**Mean nearest-neighbour distance of AlNi (CsCl type) as a function of biaxial strain in the (001) plane**

At which biaxial strain in the (001) plane does the mean nearest-neighbour distance of AlNi (CsCl type) reach 2.508 Å, within 0.001 Å? We answer this with PBE calculations in CP2K. The accessible settings are restricted to -1, -0.5, 0, +0.5 and +1 %.

The run at 0 % returns 2.505 Å. The result so far is too low. Given that stretching a crystal usually moves its atoms apart, +1 % is run next and yields 2.510 Å. A straight line through the last two runs reaches the target at about +0.60 %. The nearest available setting, +0.5 %, gives 2.507 Å. This is within tolerance of the target, and no further runs are needed.